## Finding the biaxial strain in the (0001) plane at which Li14P2N6O3 (P-3) reaches a target in-plane stress

The in-plane stress of Li14P2N6O3 (P-3) should come to -2.5 GPa, within 0.5 GPa. Calculations in VASP with PBEsol show at which biaxial strain in the (0001) plane this happens. Runs are possible only at -2.4, -1.2, +1.2 and +2.4 %.

At +1.2 %, the first result is 2.2 GPa. With the value too high, the search turns to -2.4 %, because more stretching needs more tensile stress. The run gives -5.3 GPa.

The last two runs, joined by a straight line, point to about -1.1 %. The next run, at -1.2 %, the nearest available setting, gives -2.5 GPa. That is within the tolerance. The search ends after three runs.